Maximum zone-centre phonon frequency without LO shift across crystals that contain hafnium: looking for a match to the target

Which of 11 crystals that contain hafnium has a maximum zone-centre phonon frequency without LO shift of 251.92 cm⁻¹, within 8.00 cm⁻¹? The maximum zone-centre phonon frequency without LO shift was calculated with PET-MAD-S 1.6 in UPET, one candidate at a time.

Earlier calculations give the following values of bulk modulus for the candidates.

| candidate | bulk modulus (GPa) |
|---|---|
| Hf2TaCN2 (Pm) | 236.6 |
| HfTaC2 (C2/m) | 237.2 |
| HfTiPC (P3m1) | 166.6 |
| HfAlN2F (P-6m2) | 191.6 |
| Zr3HfN4 (P-6m2) | 235.2 |
| ZrHfNbN3 (Imm2) | 230.9 |
| HfTa3Si4 (Pm) | 189.3 |
| HfTaV4 (R-3m) | 135.3 |
| HfTiN2 (P4/nmm) | 228.0 |
| HfTiSiN (R3m) | 163.6 |
| HfTi2CN2 (P3m1) | 245.5 |

Within crystals that contain hafnium, the bulk modulus and the maximum zone-centre phonon frequency without LO shift have mostly risen together in earlier results: a higher bulk modulus, a higher maximum zone-centre phonon frequency without LO shift. That helps decide where to look.

The first candidate is Hf2TaCN2, whose maximum zone-centre phonon frequency without LO shift comes out at 644.43 cm⁻¹.

That is too high, so a crystal with a lower bulk modulus comes next: HfTaV4, with a bulk modulus of 135.3 GPa. It gives 252.89 cm⁻¹.

That settles it. This crystal is the one looked for, after two runs in total.